In this example, the question is at which biaxial strain in the (001) plane the band gap of AlGa2N3 (Cc) reaches 2.500 eV, within 0.010 eV. To answer it, we run calculations with vdW-DF-cx in SIESTA 5.4.2. Before these calculations, the crystal structures had been relaxed with PBE. Keep in mind that runs can only be done at the following settings: -3, -2, -1 and 0 %.

As a first run, we take 0 %. This gives 2.385 eV.

Because we started at an extreme setting and the result was too low, there is only one direction left to go. Next comes -2 %, which gives 2.527 eV.

The runs at -2 % and 0 % enclose the target, so we try -1 % between them. The result is 2.465 eV.

Here no available setting hits the target. Between -2 % and -1 %, two neighbours, the results fall on either side of 2.500 eV, and both miss the tolerance. The nearest result comes from -2 %: 2.527 eV. A straight-line estimate puts the target at about -1.6 %.